Here we search among 8 crystals of space group P321 for one with an effective hole mass of 0.33 mₑ, within 0.05 mₑ. Each candidate is calculated in turn with r2SCAN in VASP 6.6.1. Before starting, we gather the band gaps of the candidates from earlier calculations, as shown in the table below.

| candidate | band gap (eV) |
|---|---|
| Si3SnC2 | 1.124 |
| K3Sb2Cl9 | 2.678 |
| GeSnO4 | 2.906 |
| ZrSiO4 | 5.155 |
| Si3Sn2C | 0.681 |
| HfSiO4 | 5.109 |
| SnCO4 | 1.486 |
| SiCO4 | 6.458 |

Among crystals of space group P321, a larger band gap has mostly gone together with a larger effective hole mass in earlier results. This helps us decide which candidate to try. Starting with GeSnO4, we get 1.56 mₑ. To bring the result down, we choose Si3Sn2C, whose band gap is smaller at 0.681 eV. The calculation gives 0.37 mₑ. This crystal meets the target of 0.33 mₑ within the tolerance, which ends the search after two runs.